The pressure giving ZrC (rock salt) a Young's modulus of 428 GPa (within 1 GPa) is sought. Each run uses PBEsol in VASP 6.6.1. Runs are available only at 0, 1.5, 3 and 6 GPa.

Start at 0 GPa. Result: 415 GPa.

Result of the first run is below the target. That run already sat at the limit of the range, so the search can only move one way. 3 GPa gives 428 GPa. The result is close enough to 428 GPa. Search ends.